Using CP2K with PBE, runs at several values of the pressure are made until the band gap of HfNiSi (half-Heusler) is within 0.005 eV of 0.766 eV. Runs are available only at the following settings: 0, 4, 8 and 16 GPa.

The search starts at 0 GPa, which gives 0.706 eV. A first run at the edge of the range gave too low a value. There is nothing further out to try, so the search moves inward to 4 GPa, which yields 0.736 eV. From a straight line through the two latest results, the target should be reached at roughly 8.0 GPa. At 8 GPa, the nearest setting available, the result is 0.765 eV. That is within the tolerance, so the search ends here.